Locating a crystal with a given formation energy among crystals that contain titanium

The search is among 11 crystals that contain titanium. The target is a formation energy of −2.880 eV/atom, within 0.100 eV/atom. Calculations are made singly, with PBEsol in Quantum ESPRESSO.

Values of volume per atom from earlier calculations are available for all candidates. They are shown here.

```
candidate,structure,volume per atom (Å³)
TiCoPtRu,Pmmm,13.134
TiNbVWO8,Pmmm,10.712
BaSrTi2O6,Pm,12.279
TiSiO4,Pmmm,9.171
TiWSi,P3m1,15.594
Ti3Ta2CuRu4,P4mm,14.559
HfTi2CN2,Imm2,10.294
Ti2MoCN2,Imm2,9.645
ZrHfTiNbO8,Pm,10.901
Zr2HfTiO8,P-1,12.034
ZrTiV2Si8,C222,13.717
```

The choice is guided by earlier results for crystals that contain titanium. In these, a larger volume per atom mostly went with a higher formation energy.

The first candidate is Ti3Ta2CuRu4. Its formation energy comes out as −0.467 eV/atom.

This is too high. So a crystal with a smaller volume per atom is taken next: TiNbVWO8, with 10.712 Å³. It gives −2.541 eV/atom.

From a straight line through the last two results, about 10.083 Å³ is expected for the volume per atom. HfTi2CN2 is nearest among those left, with 10.294 Å³. It gives −1.628 eV/atom.

The rule of thumb fails for HfTi2CN2. Its result lies further from the target. The volume per atom alone is not enough. The search proceeds. With the result above the target, TiSiO4 follows, having a volume per atom of 9.171 Å³, which is smaller. Its result is −2.879 eV/atom.

This is the crystal that was looked for, and the search ends.